Search for the thickness of a film with (110) faces that gives ZnTe (zinc blende) the wanted ionisation energy

Calculations with PBEsol (VASP) were used to establish which thickness of a film with (110) faces brings the ionisation energy of ZnTe (zinc blende) to 5.128 eV, with a tolerance of 0.004 eV. At 6.4, 10.7, 15 and 19.3 Å, and at no other setting, runs could be performed.

Starting at 19.3 Å, the calculation yields 5.121 eV.
Here the opening run sat at a limit of the range and came out too low. The search therefore turns to the remaining side, where 10.7 Å gives 5.149 eV.
A run at 15 Å, between 10.7 Å and 19.3 Å, whose results enclose the target, gives 5.130 eV.
Since this is within the tolerance, no further runs are needed, and the search is complete after three runs.

All runs described above are listed below in the order in which they were made.

| thickness (Å) | ionisation energy (eV) |
|---|---|
| 19.3 | 5.121 |
| 10.7 | 5.149 |
| 15 | 5.130 |